**Crystals of two elements: selection by density**

The search covers 12 crystals of two elements and seeks a density of 8.0 g/cm³, within 0.5 g/cm³. Each step is one PBEsol calculation in VASP 6.6.1.

Known beforehand is the mean atomic mass of every candidate:

```
candidate     structure  mean atomic mass (u)
Be2C       antifluorite                 10.01
TiTe2               P-1                101.02
RbBr               P4mm                 82.69
AlN              P6_3mc                 20.49
RuW             WC type                142.45
ScRu3            I4/mmm                 87.04
TiAl          CsCl type                 37.42
MgRe3             Fm-3m                145.73
CoSi2            I4/mcm                 38.37
SiO2             I4/mmm                 20.03
Fe2Ge            P6/mmm                 61.44
TiB                Cmcm                 29.34
```

For crystals of two elements, a higher mean atomic mass has mostly gone with a higher density in earlier results, and the choice follows this.

The search starts with Be2C, which gives 2.5 g/cm³. Since the value is too low, the next candidate has a higher mean atomic mass: Fe2Ge, with 61.44 u. Result: 8.3 g/cm³. That is the crystal we were looking for, found after two runs.